Memo: which of the crystals with the Heusler structure meets the wanted degree of spin polarisation near the Fermi level

The question is which of 12 crystals with the Heusler structure has a degree of spin polarisation near the Fermi level of 34 %, within 2 %. I calculate the degree of spin polarisation near the Fermi level with PBE in Quantum ESPRESSO, one candidate at a time.

The table below lists the mean nearest-neighbour distance of each candidate from earlier calculations.

```
candidate  mean nearest-neighbour distance (Å)
FeRu2Si                                  2.556
MnTlNi2                                  2.656
Co2NiGe                                  2.457
Co2PdGe                                  2.553
MnRh2Sn                                  2.725
FePt2Ir                                  2.685
MnInNi2                                  2.621
Co2PtGe                                  2.567
VFe2Si                                   2.433
Zn2FeSi                                  2.627
Ta2CoMo                                  2.733
MnCd2Rh                                  2.812
```

Earlier results for crystals with the Heusler structure show that those with a larger mean nearest-neighbour distance mostly have a lower degree of spin polarisation near the Fermi level. This relation guides the choice among the candidates.

The first candidate is MnRh2Sn, with a degree of spin polarisation near the Fermi level of 15 %.

Since the result is below the target, I picked a crystal with a smaller mean nearest-neighbour distance: Zn2FeSi, at 2.627 Å. It gives 40 %.

A straight line through the last two results puts the target at a mean nearest-neighbour distance of about 2.651 Å. Of the remaining candidates, MnTlNi2 comes nearest (2.656 Å), and it gives 34 %.

The result meets the target value 34 %, so this is the crystal I was looking for.